## Tuning the minimum direct gap of Sc2AlInN4 (R-3m) by biaxial strain in the (0001) plane

Goal: find the biaxial strain in the (0001) plane at which the minimum direct gap of Sc2AlInN4 (R-3m) equals 2.02 eV to within 0.01 eV. Method: PBEsol calculations in VASP. Only the following settings can be used in a run: -1.2, 0, +1.2 and +2.4 %.

The first run, at +1.2 %, gives 2.12 eV.

The value is above the target. With only one run we cannot tell which way to move, so we try 0 %. The result is 2.02 eV.

No further runs are needed, because this value is within the tolerance. In total, the search took two runs.